We want to find the biaxial strain in the (100) plane that brings the mean nearest-neighbour distance of AlInBiAs (Pmm2) to 2.601 Å, give or take 0.001 Å, using PET-MAD-S 1.6+D3(BJ) in UPET. Runs can be done at -3, -2, -1 and 0 %, but not at any setting in between or beyond.

At −3 %, the first result is 2.575 Å. So far the value is too low. Since stretching a crystal usually moves its atoms apart, the next setting to try is −2 %, which gives 2.583 Å. From a straight line through the two latest results, the target should be reached at about +0.2 %. Running at 0 %, the nearest option, gives 2.601 Å. That is close enough to the target of 2.601 Å, so the search ends after three runs.